# Searching crystals that contain boron for a given effective electron mass

The question: which of 9 crystals that contain boron has an effective electron mass of 0.6 mₑ, within 0.1 mₑ? We calculate the effective electron mass with WC in GPAW 26.7.0, one candidate at a time. The structures used here had already been relaxed with PBE. From earlier calculations we already know the band gap of each candidate:

```
candidate           band gap (eV)
YGa2B3N6 (P3m1)               0.9
AlGaBSb3 (C222_1)             0.5
GaBP2 (I2_12_12_1)            0.9
AlGaBAs3 (C222_1)             1.0
Al3GaB2AsP5 (Cm)              0.7
Al3GaB2As6 (Cm)               0.3
BN (wurtzite)                 5.3
AlGaBN3 (C222_1)              2.9
AlGaBP3 (C222_1)              1.1
```

We can use a trend from earlier results. For crystals that contain boron, the effective electron mass is mostly larger where the band gap is larger. The first candidate is AlGaBSb3, and its effective electron mass comes out as 0.1 mₑ. Since the result is below the target, we pick AlGaBN3, with a larger band gap of 2.9 eV. Result: 0.4 mₑ. Too low, so we move to a larger band gap and try BN (5.3 eV), which gives 0.6 mₑ. That is within the tolerance, so the search is over.